**Finding a target minimum direct gap among crystals that contain hydrogen**

A minimum direct gap of 0.64 eV, within 0.10 eV, is looked for among 10 crystals that contain hydrogen. Candidates are calculated singly with LDA (VWN) in FLEUR. Prior to these calculations, the structures were relaxed with PBE. Known values of mean atomic mass for all candidates are given in the following table.

```
candidate  structure  mean atomic mass (u)
FePb2H6        Fm-3m                    53
LuHS          P4/nmm                    69
BiHS          P4/nmm                    81
ZrMoH2O6         R-3                    29
CaH2            Pnma                    14
MoSnH2O6         R-3                    31
BaAlSiH         P3m1                    48
SrMgH4        Cmc2_1                    19
NaZnHCl2        Pmmm                    32
Sr2FeH6        Fm-3m                    26
```

For crystals that contain hydrogen, earlier results indicate that the minimum direct gap is mostly smaller when the mean atomic mass is higher. This trend was applied when selecting candidates.

1. The search is started with BaAlSiH. Its minimum direct gap is found to be 1.14 eV.
2. Too high a value is found, so the search moves to a higher mean atomic mass. For FePb2H6, with 53 u, 0.68 eV is obtained.

The search is complete at this point. The crystal sought is this one, found after two runs.